# Search among crystals of space group Fm-3m for a target volume per atom

Among 13 crystals of space group Fm-3m, we looked for a volume per atom of 7.39 Å³ to within 1.00 Å³, calculating one candidate at a time with r2SCAN in VASP 6.6.1.

For each candidate, the mean atomic mass was known beforehand:

```
candidate	mean atomic mass (u)
Ti3Si	42.9
Fe3As	60.6
SnTe3	125.4
Ni3Sn	73.7
Ti3Al	42.6
Ca3Y	52.3
Cs2KYBr6	87.3
Sn3Se	108.8
ScB12	13.4
KY3F10	35.4
TiSi3	33.0
LuH3	44.5
Cs2AgSbBr6	97.5
```

Earlier results for crystals of space group Fm-3m showed that those with a higher mean atomic mass mostly have a larger volume per atom. This guided the choice of candidates.

First calculated was Ni3Sn, with a volume per atom of 12.65 Å³.

The value was above the target. We moved to a lower mean atomic mass and took Ca3Y (52.3 u), which gave 39.20 Å³.

Against the rule of thumb, Ca3Y took the result further from the target. The mean atomic mass alone did not decide it, and we continued. Since the result was too high, we chose ScB12, with a lower mean atomic mass (13.4 u). Its result was 7.81 Å³.

It was within the tolerance, so this crystal was the one sought and the search stopped.